# Which of the crystals of two elements has the wanted Young's modulus

Target: a Young's modulus of 186 GPa, within 9 GPa. Candidates: 12 crystals of two elements. Each is calculated in turn with HISS in the unnamed plane-wave code.

Earlier calculations give the volume per atom of each candidate:

| candidate | volume per atom (Å³) |
|---|---|
| Al2Ru (Cmcm) | 13.487 |
| Ag3P (ReO3 type) | 27.748 |
| TaNb5 (F-43m) | 18.377 |
| Au3N (ReO3 type) | 19.380 |
| NbAu3 (P4/mmm) | 17.348 |
| NiGe2 (fluorite) | 14.966 |
| Pt3Re (I4/mmm) | 14.599 |
| NiSi2 (fluorite) | 12.746 |
| TaPd (P4/nmm) | 16.245 |
| TaNb (R-3m) | 18.342 |
| In2Rh (antifluorite) | 20.759 |
| NiMo3 (Pm-3n) | 13.978 |

For crystals of two elements, earlier results link a larger volume per atom to a lower Young's modulus in most cases, which helps pick the next candidate.

The first candidate is Pt3Re, with a Young's modulus of 425 GPa. Above the target. Au3N has a larger volume per atom, 19.380 Å³, and gives 87 GPa. A straight line through the last two results puts the target at a volume per atom of about 17.980 Å³. TaNb comes nearest among those left, at 18.342 Å³, and gives 189 GPa. That matches 186 GPa within the tolerance. The search stops after three runs.